This entry determines the shear strain between [1-100] and [11-20] at which the minimum direct gap of ScAlGaN3 (P3m1) reaches 1.57 eV, within 0.02 eV, using PBEsol calculations in PySCF 2.15.1. The crystal structures had been relaxed with PBE before these calculations. Of all possible settings, only 0, +1.8, +3.6 and +5.4 % are covered by calculations.

At 0 %, the starting point, the result is 1.95 eV. Too high a value at the very first setting, which lies at one end of the range, leaves settings on one side only. Of these, +1.8 % is tried next and gives 1.83 eV. The last two runs, joined by a straight line, point to roughly +5.7 %. +5.4 % is the closest setting available and yields 1.58 eV. That result meets the target of 1.57 eV within the tolerance, so no further runs are needed.